# A screen of films that contain oxygen for a chosen ionisation energy

Using VASP 6.6.1 with PBEsol, we calculate the ionisation energy of 9 films that contain oxygen one at a time, until one reaches 6.799 eV within 0.100 eV.

Known values of the band gap, taken from earlier calculations, are given for all candidates in the table.

```json
[
  {"candidate": "Cu2O(111)", "crystal structure": "Pn-3m", "film": "12.2 Å", "band gap (eV)": 0.5},
  {"candidate": "Ta2O5(001)", "crystal structure": "C2/c", "film": "8.0 Å", "band gap (eV)": 2.9},
  {"candidate": "Mg4ZnO5(100)", "crystal structure": "–", "film": "13 Å, Mg at the surface", "band gap (eV)": 0.2},
  {"candidate": "AlGaO3(11-20)", "crystal structure": "R3m", "film": "6.2 Å", "band gap (eV)": 2.4},
  {"candidate": "La2Si3N4O3(100)", "crystal structure": "P-42_1m", "film": "3.9 Å", "band gap (eV)": 2.7},
  {"candidate": "NbGaO4(110)", "crystal structure": "C2/m", "film": "7.2 Å", "band gap (eV)": 3.5},
  {"candidate": "Cu3AuO2(0001)", "crystal structure": "R-3m", "film": "8.7 Å", "band gap (eV)": 0.3},
  {"candidate": "ZnO(100)", "crystal structure": "–", "film": "11 Å, Zn at the surface", "band gap (eV)": 1.0},
  {"candidate": "Hf2Ti2TeO7(100)", "crystal structure": "–", "film": "12 Å, Te at the surface", "band gap (eV)": 0.5}
]
```

Guiding the search is a trend seen earlier in films that contain oxygen, whose members with a larger band gap mostly show a higher ionisation energy.

1. For Ta2O5(001), the first candidate, the result is 8.354 eV.
2. Too high. Moving to a smaller band gap, we try ZnO(100) (1.0 eV) and get 5.688 eV.
3. Since the result falls short, the next pick has a larger band gap: AlGaO3(11-20) at 2.4 eV, yielding 6.839 eV.

The search is therefore over: this crystal meets 6.799 eV.